Task: find which of 10 crystals that contain calcium has a refractive index of 1.81, within 0.03. The refractive index is calculated for one candidate at a time with LDA in VASP. Each candidate's band gap, as obtained in earlier calculations, is given here.

```
candidate  structure  band gap (eV)
CaClF         P4/nmm           5.33
CaZnSi2O6       C2/c           4.24
SrCaTe2         R-3m           1.28
BaCaTi2O6      I-42m           1.96
CaTiO3        I4/mcm           2.35
SrCaHf2O6       Imm2           4.05
SrCaTi2O6      I-42m           2.22
CaTi2PbO6      I-42m           1.75
Ca2MgO3        P-3m1           3.84
Ca2ZrPbO6     P4/mmm           2.29
```

For crystals that contain calcium, the refractive index is mostly lower where the band gap is larger, according to earlier results. The next candidate is chosen on this basis. Run 1: SrCaTi2O6, giving 2.53. Too high. A candidate with a larger band gap is next, CaClF (5.33 eV), which gives 1.80. With this crystal the target 1.81 is met, and the search ends after two runs.